The goal here is to find the biaxial strain in the (010) plane at which Al8Cu3Ir (C222) has an in-plane stress of -5.810 GPa, within 0.500 GPa. We answer this with PET-OMAD-S, using UPET 0.3.1. The runs can only be made at the following settings: -3, -1.5, +1.5 and +3 %.

The search begins with a run at +1.5 %, which gives 2.091 GPa.
We know that more stretching needs more tensile stress. With the current value too high, this points to -1.5 % as the next setting, which gives -2.594 GPa.
The last two runs define a straight line, which crosses the target at about -3.6 %. At -3 %, the nearest available setting, the result is -5.978 GPa.
Since this is close enough to -5.810 GPa, the search is complete.

The runs discussed above are gathered in the following table, listed in the order they were carried out.

| strain (%) | in-plane stress (GPa) |
|---|---|
| 1.5 | 2.091 |
| -1.5 | -2.594 |
| -3 | -5.978 |